Take AlN (rock salt). We change its strain along [001] under uniaxial stress until the minimum direct gap is 5.72 eV, within 0.01 eV. The calculations are WC, done in FLEUR MaX-R8.1. The geometries were fixed in advance. They had been relaxed with HSE06. Nothing between the listed points is computed. The available settings are -1.5, -0.75, 0, +0.75 and +1.5 %.

The first run is at 0 %. It gives 5.82 eV.

The result is too high. We need a second point to see the trend. At +0.75 % we get 5.72 eV. The target of 5.72 eV is met. The setting is +0.75 %, with 5.72 eV.